The aim is to find the pressure at which MnGaPd2 (Heusler) has a density of 9.93 g/cm³, within 0.05 g/cm³. The density is calculated with MACE-MPA-0 in MACE. The available settings are limited to 0, 5, 10 and 20 GPa.

We start at 5 GPa, which gives 9.65 g/cm³. It is known that pressure raises the density. With the value so far too low, the search moves to 10 GPa, which yields 9.91 g/cm³. This meets the target of 9.93 g/cm³ within the tolerance, and no further runs are needed.